### Choice of biaxial strain in the (001) plane for a target mean nearest-neighbour distance in Co3NiSi8 (Cmmm)

I ask at which biaxial strain in the (001) plane the mean nearest-neighbour distance of Co3NiSi8 (Cmmm) reaches 2.277 Å, within 0.001 Å, and answer it with LDA calculations in VASP. Only the settings -0.5, 0, +0.5 and +1 % are open to calculation.

At 0 % the result is 2.283 Å.
With the value too high at this point, I use the fact that stretching a crystal usually moves its atoms apart. Accordingly I run −0.5 % next, which gives 2.277 Å.
With this value inside the tolerance, the search is complete after two runs.